**Matching a desired electron affinity within a set of films with (0001) faces that contain oxygen**

Which of 12 films with (0001) faces that contain oxygen reaches an electron affinity of 1.9 eV, within 0.2 eV? To answer this, I computed the electron affinity of one candidate at a time with HSE06@PBE in GPAW 26.7.0. The crystal structures were relaxed beforehand with PBE.

Earlier calculations provide the band gap for each of the candidates. These values are collected in the table below.

| candidate | crystal structure | film | band gap (eV) |
|---|---|---|---|
| In2O3(0001) | R-3c | 12.3 Å | 2.6 |
| MgSnO3(0001) | R-3 | 19.0 Å | 4.3 |
| Al2O3(0001) | R-3c | 17.5 Å | 6.5 |
| Rh2O3(0001) | R-3c | 9.3 Å | 1.6 |
| Y2O3(0001) | R-3c | 7.6 Å | 4.1 |
| Ga2O3(0001) | R-3c | 6.8 Å | 4.5 |
| ZnSnO3(0001) | R-3 | 9.5 Å | 3.6 |
| GeO2(0001) | P3_121 | 7.7 Å | 4.2 |
| MgGeO3(0001) | R-3 | 13.9 Å | 5.3 |
| SnO2(0001) | P3_221 | 12.8 Å | 3.0 |
| Si2SeO3(0001) | – | 7 Å, Se at the surface | 3.4 |
| MgO(0001) | – | 11 Å, Mg at the surface | 4.9 |

Earlier results for films with (0001) faces that contain oxygen show that those with a larger band gap mostly have a smaller electron affinity. I used this trend to guide the choice of candidates.

My first calculation was for Al2O3(0001), giving 1.4 eV.

With the result too low, I selected MgGeO3(0001), which has a smaller band gap of 5.3 eV. It yielded 1.8 eV.

The crystal thus meets the criterion, and the search was complete after two runs.